Among 13 crystals of space group Cc that contain sulfur, one with a mean nearest-neighbour distance of 2.26 Å, within 0.01 Å, was sought. Candidates were calculated one after another with SevenNet-0, using SevenNet 0.13.0.

The mean atomic mass was already known for each candidate and is listed below.

```
candidate  mean atomic mass (u)
AlGaTeSeS                    67
Cd3Se2S                      88
Ga2TeSeS                     76
Ga2S3                        47
Li2GeS3                      30
LiNbSO2                      33
AgHgAsS3                     80
Cd2SeS                       84
InCuSeS                      72
Cu2SnS3                      57
AlCuSeS                      50
GaCuSeS                      61
Cu2GeS3                      49
```

Earlier results for crystals of space group Cc that contain sulfur showed that those with a higher mean atomic mass mostly had a larger mean nearest-neighbour distance, and this guided the choice of candidates.

The search began with Cd2SeS, which gave 2.60 Å. Since the value exceeded the target, the next candidate was Ga2S3, with a lower mean atomic mass of 47 u. Its result was 2.27 Å. The crystal therefore met the requirement, and the search stopped here.